At which biaxial strain in the (010) plane does the density of ScNbSi2 (Pmn2_1) reach 5.128 g/cm³, within 0.010 g/cm³? Calculations with PBEsol in VASP answer this question. At present, runs can be set up at -2.4, -1.2, 0, +1.2 and +2.4 % only.

With the first setting, 0 %, the value is 4.995 g/cm³. Because stretching a crystal usually lowers its density, a value that is too low calls for a move toward -2.4 %. The run there gives 5.131 g/cm³.

With this, the search is complete after two runs. Between the runs, interpolation gives about -2.35 % for exactly 5.128 g/cm³.